### Which of the crystals of space group F-43m has the heat capacity at 300 K we want

Among 9 crystals of space group F-43m, is there one whose heat capacity at 300 K comes to 21.64 J/(K·mol of atoms), within 0.09 J/(K·mol of atoms)? The heat capacity at 300 K of each candidate is worked out in turn, using PET-OMAD-S in UPET. The volume per atom of every candidate is known from earlier calculations and is listed here.

\begin{tabular}{lr}
\hline
candidate & volume per atom (Å³) \\
\hline
Li2PtSb & 15.467 \\
Li2AgSn & 17.003 \\
Na2AuSn & 20.799 \\
TaW2Mo & 15.990 \\
Li2GaPt & 13.417 \\
Be5Pt & 8.748 \\
Li2GaIr & 12.944 \\
Li2AlPt & 13.441 \\
ReTeS & 21.092 \\
\hline
\end{tabular}

Earlier results for crystals of space group F-43m show that those with a larger volume per atom mostly have a higher heat capacity at 300 K as well, which helps to guide the choice.

The first candidate is ReTeS, with a heat capacity at 300 K of 22.64 J/(K·mol of atoms).

That is too high, so the next candidate should have a smaller volume per atom: Na2AuSn, with 20.799 Å³. It gives 26.04 J/(K·mol of atoms).

The result for Na2AuSn moved away from the target, against the rule of thumb, so the volume per atom is not all that counts. The search goes on. Since the value is above the target, a crystal with a smaller volume per atom comes next. Li2AlPt, whose volume per atom is 13.441 Å³, yields 21.61 J/(K·mol of atoms).

This crystal is the one the search set out to find.